**Which of the crystals that contain aluminium has the wanted Fermi velocity**

This search goes through 11 crystals that contain aluminium to find one with a Fermi velocity of 9.241 ×10⁵ m/s, within 0.300 ×10⁵ m/s. Candidates are calculated one by one with PBE, using Quantum ESPRESSO.

Before choosing, we collect what is already known. Earlier calculations provide the mean nearest-neighbour distance for each candidate:

| candidate | structure | mean nearest-neighbour distance (Å) |
|---|---|---|
| AlCu2Pt | P2/m | 2.61 |
| Mn3Al | Fm-3m | 2.47 |
| ScZr2Al | Heusler | 3.01 |
| Al3Ag | Cmmm | 2.86 |
| TiAlCoIr | Pmmm | 2.61 |
| Al2NiCu | R3m | 2.50 |
| AlPb3 | P-6m2 | 3.22 |
| AlAg | CsCl type | 2.80 |
| Al2CoNi | P4/mmm | 2.48 |
| TiAl2Co | R3m | 2.56 |
| AlMo | R-3m | 2.78 |

Earlier results for crystals that contain aluminium show that those with a larger mean nearest-neighbour distance mostly have a higher Fermi velocity. This rule guides the choice of the next candidate.

1. We start with Al3Ag, which gives 11.630 ×10⁵ m/s.
2. To lower the result, we choose a smaller mean nearest-neighbour distance. The candidate AlCu2Pt (2.61 Å) gives 6.474 ×10⁵ m/s.
3. Linear estimate: a mean nearest-neighbour distance of about 2.74 Å. Nearest candidate left: AlMo, with 2.78 Å. Result: 5.766 ×10⁵ m/s.
4. Against the expected tendency, AlMo moved the result away from the target. The mean nearest-neighbour distance alone does not determine the outcome. The search goes on. To raise the result, we choose a larger mean nearest-neighbour distance. The candidate AlAg (2.80 Å) gives 9.121 ×10⁵ m/s.

This matches the target of 9.241 ×10⁵ m/s within the tolerance, so this crystal is the one we are looking for.